This section describes how I searched for the biaxial strain in the (001) plane at which the mean nearest-neighbour distance of CrRh3 (Cu3Au type) equals 2.5980 Å within 0.0030 Å, with calculations at the PBEsol level in GPAW. Only -2, -1, 0, +1 and +2 % can be used as settings.

A first run at +1 % results in 2.6528 Å.

The value so far is too high. Since stretching a crystal usually moves its atoms apart, I moved to −1 %, which gave 2.6240 Å.

A linear estimate from the last two points gives about −2.8 %, so I chose the nearest available setting, −2 %. This yields 2.5975 Å.

The run at −2 % gives 2.5975 Å, which meets the target of 2.5980 Å.